Our goal here is a volume per atom of 8.72 Å³ for CoNi3B2 (Fmm2), within 0.01 Å³. We vary the biaxial strain in the (001) plane and calculate each setting with SevenNet-l3i5 in SevenNet. We can only run calculations at -0.75, 0, +0.75 and +1.5 %, so those are the settings we have to work with.

We start at +1.5 % and get 8.88 Å³. Right now we are too high. Here the physics helps: stretching a crystal usually gives it more volume. That points us to +0.75 %, which gives 8.80 Å³. The linear estimate from the last two runs puts the target at about 0.00 %. So we go to 0 %, the nearest setting we have, which gives 8.72 Å³. Close enough: the result sits within the tolerance, so the search ends here.